This section searches for the pressure that gives TiNbC2 (P4/mmm) a density of 6.354 g/cm³, with a tolerance of 0.006 g/cm³. All runs use MACE-MPA-0, as implemented in MACE. The available settings are limited to 0, 1.5, 3 and 4.5 GPa.

At 4.5 GPa, the first run yields 6.428 g/cm³. Given that pressure raises the density and that the present value is too high, the next run uses 3 GPa. Its result is 6.397 g/cm³. From a linear estimate through the last two points, the target lies at about 0.9 GPa. The run at the nearest available setting, 1.5 GPa, gives 6.366 g/cm³. This step was in the right direction but too short. Continuing to 0 GPa gives 6.334 g/cm³. None of the available settings gives a result within the tolerance. The target 6.354 g/cm³ lies between the results of the neighbours 0 GPa and 1.5 GPa. The closer one is 1.5 GPa, at 6.366 g/cm³. A linear estimate places the target at about 0.9 GPa.